This section determines which pressure brings the lattice parameter c of LiInO (P4_222) to 4.9113 Å within 0.0040 Å, using PBE in VASP 6.6.1. Calculations are available only at 0, 2, 4, 6 and 8 GPa.

A first calculation at 0 GPa yields 4.9740 Å. So far the value is too high. It is known that pressure usually shortens the lattice parameters. The next run accordingly used 2 GPa and obtained 4.9483 Å. From a linear estimate through the last two points, the target lies at about 4.9 GPa. The next run therefore uses 4 GPa and gives 4.9286 Å. A straight line through the previous two results crosses the target at about 5.8 GPa. Taking the nearest available setting, 6 GPa, yields 4.9124 Å. The value falls within the tolerance, which ends the search after four runs.

The table below lists all runs described above in the order in which they were carried out.

| pressure (GPa) | c (Å) |
|---|---|
| 0 | 4.9740 |
| 2 | 4.9483 |
| 4 | 4.9286 |
| 6 | 4.9124 |